## Exercise: matching a band gap within a set of crystals that contain magnesium

Using SIESTA and PW91, the band gap of 14 crystals that contain magnesium is calculated candidate by candidate until one reaches 1.91 eV within 0.20 eV. Structural relaxation was not part of these runs: it had been done before with PBE. Already available for each candidate is its mean atomic mass, as listed here.

| candidate | structure | mean atomic mass (u) |
|---|---|---|
| MgSc6HfO12 | C2 | 33.23 |
| MgSc2Si2O8 | P-3c1 | 22.95 |
| MgIn2Se4 | spinel | 81.40 |
| MgCdCo4O6 | P3m1 | 39.04 |
| Mg3Pd5 | Pbam | 75.63 |
| Lu2MgSe4 | spinel | 98.59 |
| Ba2MgIrO6 | Fm-3m | 58.72 |
| MgZn2SeS2 | P3m1 | 49.69 |
| BaSrMgReO6 | F-43m | 53.15 |
| MgZnFeNi | Pmm2 | 51.06 |
| Mg2SiSnN4 | I-4 | 31.43 |
| MgZnSn2O6 | Cm | 42.31 |
| MgCr2Se4 | spinel | 63.45 |
| Y2MgSe4 | spinel | 74.00 |

Here we rely on earlier results for crystals that contain magnesium, in which a higher mean atomic mass mostly goes together with a smaller band gap. For MgIn2Se4, the first candidate, the result is 0.75 eV. Too low, then. Next is MgCr2Se4, whose mean atomic mass of 63.45 u is lower, and it yields 0.81 eV. To bring the value up, the next candidate has a lower mean atomic mass: MgZn2SeS2 (49.69 u). It returns 1.82 eV. This is the crystal we were looking for, so the search ends.